## Search over biaxial strain in the (001) plane for a given minimum direct gap of PbCl2 (Pnma)

This search determines the biaxial strain in the (001) plane that gives PbCl2 (Pnma) a minimum direct gap of 4.34 eV within 0.01 eV. Each run is an r2SCAN calculation in VASP. Results can be obtained for 0, +1.5, +3 and +4.5 %, and for no setting in between or beyond.

The search begins at 0 %, which gives 4.44 eV.

The first run used the setting at one end of the range. Its value was too high. Only settings on one side are left, so +1.5 % is next. It gives 4.39 eV.

The linear estimate from the last two runs is about +3.0 %. The closest setting that can be run is +3 %, and it gives 4.34 eV.

This run is within the tolerance. No further settings are tried.